**ZnTe (zinc blende): adjusting the thickness of a film with (110) faces to obtain a set minimum direct gap**

For ZnTe (zinc blende), the thickness of a film with (110) faces was varied to bring the minimum direct gap to 2.55 eV, within 0.05 eV. Each run was a PBEsol calculation in GPAW. All crystals had first been relaxed with PBE, and these structures were then used for the calculations. Runs were possible only at the settings 4.4, 6.6, 8.7 and 10.9 Å, so the calculations were limited to these values.

At 10.9 Å, the first calculation gave 1.61 eV. The value from the first run was too low, and that run had been made at one end of the range of settings. This left only settings on one side, and of these 6.6 Å was run next, giving 1.82 eV. The last step had not gone far enough, although the direction was correct. The next run, at 4.4 Å, gave 2.52 eV. Since this lay within the tolerance, no further runs were needed, and three runs had been made in total.